Using VASP 6.6.1 with PBEsol, we determined which pressure brings the Fermi velocity of NiSe (NiAs type) to 4.373 ×10⁵ m/s, allowing a deviation of 0.007 ×10⁵ m/s. Runs are available at 0, 2.5, 5 and 7.5 GPa and at no other settings.

A calculation at 0 GPa gives a value of 4.227 ×10⁵ m/s. Since the first run was made at an extreme setting and the value obtained was too low, the remaining settings all lie on one side. Of these, 5 GPa is the next, and it gives 4.327 ×10⁵ m/s. A linear estimate based on the last two points places the target near 7.3 GPa. We therefore ran at 7.5 GPa, the closest setting available, and obtained 4.373 ×10⁵ m/s. With the target of 4.373 ×10⁵ m/s now matched within the tolerance, the search ends after three runs.